Locating a target mean nearest-neighbour distance among crystals that contain copper

Calculations with PBEsol in VASP 6.6.1 are made for one candidate at a time, to find which of 13 crystals that contain copper has a mean nearest-neighbour distance of 2.5297 Å within 0.0200 Å.

Known values of the mean atomic mass are given for all candidates in the following table.

| candidate | structure | mean atomic mass (u) |
|---|---|---|
| CoCuAgSn | Pmm2 | 87 |
| ScAl3Cu2O8 | R-3m | 27 |
| ZnCu2 | I4/mmm | 64 |
| ZnCuAgSnTe4 | Aem2 | 108 |
| CoCu5S8 | R-3m | 45 |
| CoNi2Cu | R3m | 60 |
| Al4NiCu | Cmmm | 38 |
| CuPd5Sn6 | P-3m1 | 109 |
| CuTe | P6_3mc | 96 |
| HfCu2HgSeS3 | Cm | 85 |
| Cu2SnPbTe4 | I-4 | 120 |
| CoCu2Pt3 | P3m1 | 129 |
| CeCu2Si2 | I4/mmm | 65 |

Among crystals that contain copper, a larger mean nearest-neighbour distance is mostly seen where the mean atomic mass is higher, according to earlier results. This guides the selection.

As the first candidate, CoNi2Cu is calculated, and its mean nearest-neighbour distance comes out as 2.4390 Å. Too low a value is obtained, so the search moves to a higher mean atomic mass. For ZnCu2, with 64 u, the result is 2.5307 Å. With this result, the search is concluded. This crystal meets the target.